This search targets a band gap of 1.69 eV (within 0.02 eV) for Si (diamond), varying the biaxial strain in the (001) plane. All runs use PBEsol0 in PySCF. The geometries used here come from earlier relaxations with PBEsol. Runs can be performed at -3.6, -2.4, -1.2 and 0 %, but not at any intermediate setting.

We start at -3.6 %, which gives 1.36 eV. A value that is too low at an end setting leaves only one direction open. Moving that way, we try -2.4 % next and find 1.52 eV. By a linear estimate the target lies near -1.1 %. The nearest setting we can use is -1.2 %, which gives 1.68 eV. This lies within the tolerance, which completes the search.